One of 11 crystals of space group P-4m2 is wanted with a band gap of 0.51 eV, within 0.07 eV. Candidates are calculated one at a time with PBE+D3, using VASP. The table below gathers the volume per atom of each candidate, taken from earlier calculations.

```
candidate     volume per atom (Å³)
InAlSb2                       32.4
Cs2Sn2Br3Cl3                  37.1
GaInSb2                       32.4
GaInAs2                       26.0
AlBP2                         15.8
SiGeSn2                       28.7
GaAlN2                        11.0
In2SbAs                       32.2
Zn2SeS                        21.1
Zn3CdTe2S2                    25.0
AlInP2                        23.0
```

The choice is guided by a trend seen in earlier results for crystals of space group P-4m2: those with a larger volume per atom mostly have a smaller band gap.

The calculation begins with SiGeSn2 and returns 0.00 eV. Being too low, the result points towards a smaller volume per atom, so Zn3CdTe2S2 is tried next. Its volume per atom is 25.0 Å³, and it yields 0.90 eV. On a linear estimate from the last two results, the target lies at a volume per atom near 26.6 Å³. GaInAs2, with 26.0 Å³, is the closest of the remaining crystals and gives 0.00 eV. The search closes here with nothing found. The results so far, read together with the rule that guided each choice, place the wanted volume per atom between 25.0 Å³ and 26.0 Å³. No candidate left to try lies in that range, and the closest any result came was Zn3CdTe2S2's 0.90 eV.